**Finding the right thickness of a film with (001) faces for a chosen density of states near the Fermi level in WSi2 (I4/mmm)**

At which thickness of a film with (001) faces does the density of states near the Fermi level of WSi2 (I4/mmm) reach 1.046 states/eV per atom, give or take 0.030 states/eV per atom? Calculations with LDA in PySCF can answer that. The crystal structures were relaxed beforehand with PBEsol, a different method from the one used for these values. The choice is limited to the settings that can actually be calculated, namely 3.9, 7.8, 11.7 and 15.6 Å.

The first run, at 11.7 Å, gives 0.531 states/eV per atom. That is too low, and a single run does not show which way to go, so the next run is at 7.8 Å. It gives 0.618 states/eV per atom. The step was in the right direction but too short, so we go on to 3.9 Å and get 1.050 states/eV per atom. That is within the tolerance, so the search ends here after three runs.